Using PBE+D3(BJ) in VASP, I searched for the pressure at which the calculated volume per atom of W3MoS8 (P-6m2) equals 16.739 Å³ to within 0.070 Å³. Calculations can be carried out only at the following settings: 0, 1.5, 3 and 6 GPa.

The initial calculation at 0 GPa resulted in 17.376 Å³. It is known that pressure lowers the volume per atom. As my value so far was too high, I moved to 3 GPa, where the calculation gave 16.592 Å³. Since the results at 0 GPa and 3 GPa bracket the target, I chose 1.5 GPa, which lies between them. It gave 16.937 Å³. No available setting reached the target. The neighbouring settings 1.5 GPa and 3 GPa gave results on either side of 16.739 Å³, but neither fell within the tolerance. The closer of the two was 3 GPa, with 16.592 Å³, and a linear interpolation between them places the target at about 2.4 GPa.